Finding the biaxial strain in the (0001) plane that gives Mg8TeSe3S4 (P3m1) a chosen volume per atom

The question is this. At which biaxial strain in the (0001) plane does the volume per atom of Mg8TeSe3S4 (P3m1) reach 25.4 Å³, within 0.1 Å³? We answer it with calculations using r2SCAN in VASP. Runs can only be made at 0, +0.75, +1.5 and +2.25 %.

A first calculation at 0 % gives 25.1 Å³.

Here the result is too low. Since stretching a crystal usually gives it more volume, we can tell where to look rather than guess. The next run uses +0.75 %, and it yields 25.4 Å³. We are now within the tolerance, and the search is complete.